# PdRh (P4/mmm) with the strain along [110] under uniaxial stress varied to match a required mean nearest-neighbour distance

For PdRh (P4/mmm), the question was which strain along [110] under uniaxial stress would bring the mean nearest-neighbour distance to 2.701 Å, within 0.001 Å. Runs with PBEsol in VASP were made to settle it. Calculations were limited to the settings -3.6, -2.4, -1.2 and 0 %.

Starting at -2.4 %, we found 2.685 Å. At this stage the value was too low. It is known that stretching a crystal usually moves its atoms apart. The search therefore continued with 0 %, and the result was 2.701 Å. The result was close enough to 2.701 Å, within the tolerance, and the search stopped here.